# The density across crystals that contain iridium and how to hit a target

We search 9 crystals that contain iridium for a density of 10.080 g/cm³, within 0.300 g/cm³, calculating one candidate after another with r2SCAN as implemented in VASP. Each candidate's mean atomic mass is known in advance, as the following table shows.

<table>
<tr><th>candidate</th><th>structure</th><th>mean atomic mass (u)</th></tr>
<tr><td>AlCoCuIr</td><td>P3m1</td><td>85</td></tr>
<tr><td>TiAlIr4</td><td>F-43m</td><td>141</td></tr>
<tr><td>Al4Ni2RhIr</td><td>Pmm2</td><td>65</td></tr>
<tr><td>PtIr</td><td>CsCl type</td><td>194</td></tr>
<tr><td>CaIr2</td><td>cubic Laves</td><td>142</td></tr>
<tr><td>Rh3Ir</td><td>Cu3Au type</td><td>125</td></tr>
<tr><td>AlCu6Ir</td><td>R-3m</td><td>75</td></tr>
<tr><td>IrWO6</td><td>P4/mmm</td><td>59</td></tr>
<tr><td>TiIr2Mo5</td><td>P-4m2</td><td>114</td></tr>
</table>

Among crystals that contain iridium, earlier results indicate that the mean atomic mass and the density tend to rise together. This is used to guide the choice.

First up is TiIr2Mo5, which gives 12.316 g/cm³. Too high, so a lower mean atomic mass is called for. The next choice is AlCoCuIr, at 85 u, and it yields 11.098 g/cm³. The last two results, joined by a straight line, suggest a mean atomic mass of about 61 u. The closest remaining match is IrWO6, with 59 u, giving 7.244 g/cm³. A straight line through the last two results puts the target at a mean atomic mass of about 78 u. Of the remaining candidates, AlCu6Ir (75 u) comes closest, and it gives 10.205 g/cm³. That settles it: this is the crystal the search set out to find.